I want to find, among 13 crystals that contain carbon, one with a density of 3.54 g/cm³, within 0.30 g/cm³. I compute the candidates one after another with PBE in VASP.

I use the known mean atomic mass of each candidate, given in this table:

```
candidate    structure  mean atomic mass (u)
ZnC3             Fd-3m                 25.35
LaC        zinc blende                 75.46
Hf5C3            F-43m                116.06
PC2               R-3m                 18.33
ZrTi2C3         I4/mmm                 37.17
WC              P6_3mc                 97.93
OsC3        Cu3Au type                 56.57
Zn3C4            Pm-3m                 34.88
Ti2C            rutile                 35.91
AuCF            P4/mmm                 75.99
Hf3C2         P6_3/mmc                111.90
BiC            WC type                110.50
PtH6C2           Fm-3m                 25.02
```

I guide the choice by a trend seen in earlier results for crystals that contain carbon: those with a higher mean atomic mass mostly have a higher density. My first calculation is for Hf3C2. It gives 12.11 g/cm³. The last value is too high. I continue with PC2, whose mean atomic mass of 18.33 u is lower, and get 2.94 g/cm³. Drawing a straight line through the last two results gives a mean atomic mass of about 24.45 u for the target. Of those left, PtH6C2 is closest, at 25.02 u. The result is 7.51 g/cm³. After three runs I end the search here. By the results so far and the rule I followed, the mean atomic mass of the wanted crystal should lie between 18.33 u and 25.02 u. None of the remaining candidates has a value in that range. The nearest I came was 2.94 g/cm³, for PC2.